The aim is the biaxial strain in the (110) plane that brings the minimum direct gap of ZrHf3O8 (P-4m2) to 4.212 eV, within 0.007 eV. Calculations with PBEsol in SIESTA answer this. Structural relaxation was carried out beforehand with PBE. Calculations are available only at 0, +1, +2 and +3 %.

At 0 %, the first run yields 4.228 eV. The first run, at the limit of the available settings, gave too high a value. Only the settings on one side are left, and +2 % is tried next: 4.162 eV.

Since the target falls between the results at 0 % and +2 %, we run at +1 %, which lies between them, and obtain 4.208 eV. This lies within tolerance, so the search stops after three runs. Between the runs, interpolation gives about +0.80 % for exactly 4.212 eV.